Search over pressure for the band gap of MgZnO2 (P-4m2)

MgZnO2 (P-4m2): vary pressure until the band gap is 2.091 eV (tolerance 0.010 eV). Calculated with PBEsol using Quantum ESPRESSO. Runs are available only at 0, 4, 8 and 12 GPa.

At 0 GPa: 1.913 eV.
Result of the first run is below the target. That run already sat at the limit of the range, so the search can only move one way. 4 GPa gives 2.000 eV.
From a linear fit to the last two runs, target near 8.2 GPa. Closest setting 8 GPa gives 2.087 eV.
That meets the tolerance. No further runs needed.

Summary of all runs above, oldest first:

```
pressure (GPa)	band gap (eV)
0	1.913
4	2.000
8	2.087
```